### Ionisation energy of MnBr2 (single layer) as a function of biaxial strain in its plane

The aim is the biaxial strain in its plane giving MnBr2 (single layer) an ionisation energy of 6.54 eV, within 0.01 eV, found by r2SCAN calculations in the unnamed code. Values exist only at 0, +0.5, +1 and +1.5 %, with no intermediate settings.

Initially, at +1.5 %, the value is 6.63 eV. Since the result at the extreme setting was already too high, the search continues on the one remaining side with +1 %, which gives 6.60 eV. A straight line through the last two runs reaches the target at about 0.00 %, and the nearest available setting, 0 %, gives 6.54 eV. As this lies within the tolerance, no further runs are needed. The search took three runs.

The runs described above are listed below in the order performed.

```
strain (%)  ionisation energy (eV)
1.5                           6.63
1                             6.60
0                             6.54
```